# The density of Hf3Al3C5 (P6_3/mmc) as a function of biaxial strain in the (0001) plane

For Hf3Al3C5 (P6_3/mmc), we need the biaxial strain in the (0001) plane at which its density comes to 8.348 g/cm³ within 0.030 g/cm³. We find it with r2SCAN runs in the unnamed code. We can run at -2, -1, 0, +1 and +2 % only.

First, at 0 %: 8.600 g/cm³. The value so far is too high. Since stretching a crystal usually lowers its density, the next run uses +2 %, which gives 8.344 g/cm³. The target of 8.348 g/cm³ is thus met within the tolerance after two runs.